This search targets a lattice parameter c of 2.7637 Å, within 0.0010 Å, for NbWMo (P3m1). The variable is the pressure, and r2SCAN calculations in VASP 6.6.1 supply each value. We restrict the runs to 0, 2, 4 and 6 GPa, and no intermediate settings are computed.

A first run at 0 GPa returns 2.7764 Å. The current result is too high, and pressure usually shortens the lattice parameters. The next run therefore uses 2 GPa and yields 2.7695 Å.

Drawing a straight line through the two latest results puts the target near 3.7 GPa. At 4 GPa, the closest setting on offer, the result is 2.7634 Å. With this result inside the tolerance, the search concludes.